The goal is a minimum direct gap of 2.887 eV, within 0.090 eV, found among 11 crystals that contain antimony. The minimum direct gap of each candidate is calculated in turn with vdW-DF-C09 in SIESTA.

Earlier calculations give the mean nearest-neighbour distance for each candidate:

| candidate | mean nearest-neighbour distance (Å) |
|---|---|
| Ga6SbAsP4 (C222) | 2.421 |
| Sr3SbAs (Pm-3m) | 3.116 |
| Rb2Mg2SbP (P4mm) | 3.030 |
| Li2TaSbO6 (R-3) | 1.966 |
| Li2NbSbO6 (R-3) | 1.966 |
| CdSb2 (Pna2_1) | 2.785 |
| SbSeS (C2/m) | 2.514 |
| Na2Mg2SbP (P4mm) | 2.816 |
| Ba2LaSbO6 (R-3) | 2.208 |
| YBi2SbS6 (Cm) | 2.705 |
| Cs2Mg2SbP (P4mm) | 3.061 |

Earlier results for crystals that contain antimony show that those with a larger mean nearest-neighbour distance mostly have a smaller minimum direct gap. We use this to choose the next candidate. The first candidate is CdSb2. Its minimum direct gap comes out at 0.657 eV. Since the result is too low, we turn to Li2TaSbO6, which has a smaller mean nearest-neighbour distance (1.966 Å). It gives 2.940 eV. This is the crystal we were looking for, so the search stops here.